Calculations with PBEsol in SIESTA serve to find the biaxial strain in the (010) plane that brings the volume per atom of TiSiN2O (Cc) to 13.939 Å³, to within 0.020 Å³. Calculations are available only at -1.2, 0, +1.2 and +2.4 %, so the answer must be chosen from these settings.

The search begins at 0 % with a value of 14.118 Å³.
Because stretching a crystal usually gives it more volume, a value that is too high calls for a move to −1.2 %. That setting gives 13.926 Å³.
The result is within the tolerance, which ends the search after two runs.
An interpolation between runs gives about −1.12 % as the setting for exactly 13.939 Å³.